It is to be found which of 17 crystals that contain platinum reaches an electron–phonon coupling constant of 0.22 to within 0.02. For this, PBEsol calculations in the unnamed plane-wave code are run on one candidate at a time.

The following table lists the Drude plasma energy of the candidates, taken from earlier calculations.

```
candidate     structure  Drude plasma energy (eV)
AgPt3            I4/mmm                     5.277
Pt3W             I4/mmm                     5.104
In2Pt      antifluorite                     7.805
BaGa3Pt            I4mm                     5.029
Al3PtRhRu          P4mm                     4.312
Pt3Rh              Cmmm                     7.953
Pt3Ir            P4/mmm                     7.274
Pt3Re            I4/mmm                     5.917
PdPt2            I4/mmm                     7.695
AgPtW2             Pmm2                     4.496
PtWMo2           P4/mmm                     7.697
ScPt3        Cu3Au type                     4.893
Al2CuPt            P3m1                     6.439
SrGa2Pt3         P6/mmm                     5.620
PtRhMo2            Pmm2                     5.904
AgPt           I4_1/amd                     4.309
PtRhRu2          I4/mmm                     8.889
```

For crystals that contain platinum, it is known from earlier results that a higher Drude plasma energy mostly goes with a larger electron–phonon coupling constant. Candidates are chosen with this in mind. A first calculation was made for ScPt3, giving 0.29. That is too high, so the next candidate should have a lower Drude plasma energy: AgPt, with a Drude plasma energy of 4.309 eV. It gives 0.17. From a straight line through the last two points, the target is expected at a Drude plasma energy of about 4.552 eV. The run was made for AgPtW2, whose Drude plasma energy of 4.496 eV is closest, giving 0.34. Since the result was too high, Al3PtRhRu was chosen next for its lower Drude plasma energy of 4.312 eV. A value of 0.23 was obtained. The result matches the target, 0.22, and this crystal is accepted. The search is completed after four runs.